The task is to find the strain along [111] under uniaxial stress at which AlAs (zinc blende) has a minimum direct gap of 2.80 eV. A result within 0.01 eV counts. We use LAK in VASP. Runs are possible at 0, +0.75, +1.5 and +2.25 %, and at no other setting.

First try: 0 %. This gives 2.87 eV. The first run sat at the edge of the available settings. Its result was too high, so every remaining candidate lies on one side. We try +1.5 % and get 2.71 eV. A linear estimate gives about +0.66 %. We pick +0.75 %, the closest available setting. The run gives 2.80 eV. This is close enough to the target of 2.80 eV. We stop here.